We search 10 crystals that contain magnesium for one with a formation energy of −1.0778 eV/atom to within 0.0600 eV/atom, computing each candidate in turn with r2SCAN+rVV10 in the unnamed plane-wave code.

The table lists the mean nearest-neighbour distance for every candidate, taken from previous calculations.

| candidate | structure | mean nearest-neighbour distance (Å) |
|---|---|---|
| MgPbS2 | I4/mcm | 2.6402 |
| Mg2ZnCdS4 | P4/mmm | 2.6154 |
| Mg2ZnO3 | Immm | 2.0948 |
| Li2MgNb2O7 | I4/mmm | 2.0098 |
| Mg2Zn3CdSe3S3 | P31m | 2.4284 |
| MgGe4SnO6 | Pmm2 | 1.9642 |
| Mg3ZnO4 | R-3m | 2.0985 |
| MgMnS2 | P-4m2 | 2.4104 |
| CaMgCl4 | C2/m | 2.5482 |
| MgMnW2O8 | P2 | 1.8762 |

Earlier results for crystals that contain magnesium show that a larger mean nearest-neighbour distance mostly goes with a higher formation energy, which guides the choice of candidates. For Mg3ZnO4, the first candidate, the formation energy comes out as −2.6650 eV/atom. Too low: the next candidate needs a larger mean nearest-neighbour distance. MgPbS2, at 2.6402 Å, yields −1.0643 eV/atom. No further candidates need to be examined, since this crystal meets the tolerance.